Among 9 point defects in crystals that contain platinum, which one has a change in volume per atom of −5.6 %? The tolerance is 0.1 %. Candidates are calculated one after another with PBE+D3(BJ) in VASP 6.6.1.

Earlier calculations provide one distance to the site's neighbours per candidate. The table lists these values.

```
candidate    crystal structure                      defect  mean distance to neighbours (Å)
Pt4Te3Se5                 P3m1                    6.67% Bi                            2.747
PtSn2Se2S4                P3m1  Te-doped, cell of 36 atoms                            2.625
TiPt2Se4S2                P3m1                    6.25% As                            2.500
HfPt2Te3Se3               P3m1  La-doped, cell of 36 atoms                            3.047
HfPtTeSe3                 P3m1  Ti-doped, cell of 24 atoms                            2.619
Zr2Pt3Se7S3               P3m1                    14.3% As                            2.483
TiPtTe3S                    Pm  Sb-doped, cell of 24 atoms                            2.754
PtSnSe4                  P-3m1                       25% P                            2.399
TiPtSnSe6                 P3m1  As-doped, cell of 36 atoms                            2.667
```

Among point defects in crystals that contain platinum, a larger distance to the site's neighbours mostly goes with a larger change in volume per atom. The search uses this rule to choose the next candidate.

1. First, La-doped HfPt2Te3Se3 is calculated. The result is 1.5 %.
2. The value is above the target. The next candidate needs a smaller distance to the site's neighbours. PtSnSe4 with 25% P has 2.399 Å and gives −5.7 %.

This crystal meets the requirement. The search ends after two runs.